**Solving for pressure: the lattice parameter a of Sr2HfSnO6 (C2/m)**

For Sr2HfSnO6 (C2/m), we search for the pressure at which the lattice parameter a equals 9.8372 Å within 0.0100 Å. All runs use PBEsol in VASP. Runs are possible at 0, 4, 8 and 12 GPa, and at no other setting.

We start at 0 GPa and obtain 9.9163 Å. The current result is too high. We use the fact that pressure usually shortens the lattice parameters and choose 4 GPa as the next setting. This run gives 9.8386 Å. The result meets the target 9.8372 Å within the tolerance, and we stop here after two runs.